Calculations with SevenNet 0.13.0 at the SevenNet-0+D3(BJ) level were used to find the pressure for which the density of ZnCd2Te3 (I-4m2) lies within 0.02 g/cm³ of 6.10 g/cm³. I could run the calculations only at the following settings: 0, 1, 2, 3 and 4 GPa.

A first run at 0 GPa resulted in 5.76 g/cm³. The last result was too low, and because pressure raises the density, the following run used 1 GPa. It returned 5.88 g/cm³.

A linear estimate from the last two results puts the target near 2.8 GPa. I used the closest available setting, 3 GPa, which gave 6.11 g/cm³. This falls within the tolerance, and the search was complete.